**Screening crystals of space group Ama2 by Debye temperature**

Which of 8 crystals of space group Ama2 has a Debye temperature of 329.1 K, within 7.0 K? We calculate the Debye temperature with PET-MAD-S 1.6 in UPET 0.3.1, one candidate after another.

Earlier calculations give the volume per atom of each candidate, as the following table lists.

```
candidate   volume per atom (Å³)
CuAg2AsSe4                  23.8
Al2CuAgTe4                  29.3
ZnBePb2As4                  25.0
SnPb2S4                     27.0
ZnBeGeSnP4                  20.1
NbW3                        16.7
GaInCdS4                    24.8
Mg2AlAgS4                   22.0
```

The choice follows a trend from earlier results for crystals of space group Ama2: where the volume per atom is larger, the Debye temperature is mostly lower.

1. We calculate Al2CuAgTe4 first and obtain 192.6 K.
2. The result is too low. A smaller volume per atom points to CuAg2AsSe4, with 23.8 Å³, and the calculation gives 146.1 K.
3. The rule of thumb fails for CuAg2AsSe4, whose result moves away from the target. Other factors besides the volume per atom play a part. To bring the result up, we take a crystal with a smaller volume per atom, namely NbW3 at 16.7 Å³. Its result is 332.7 K.

The value lies within the tolerance, so this is the crystal in question and no further candidates need checking.